We look for the biaxial strain in the (001) plane that brings the in-plane stress of Li4AlGa3O8 (P1) to -3.54 GPa (tolerance 0.40 GPa), calculating with PBEsol in VASP. Runs are restricted to -2.4, -1.2, +1.2 and +2.4 %, and no other settings can be requested.

We start at +2.4 % and obtain 4.04 GPa.

More stretching needs more tensile stress. With the value so far too high, the search continues at +1.2 %, which yields 2.01 GPa.

A linear estimate from the last two points puts the target near -2.1 %. We run at -2.4 %, the closest setting, and get -3.66 GPa.

With this result inside the tolerance, the search is complete.

Below is the full list of runs described above, in chronological order.

```
strain (%)  in-plane stress (GPa)
2.4                          4.04
1.2                          2.01
-2.4                        -3.66
```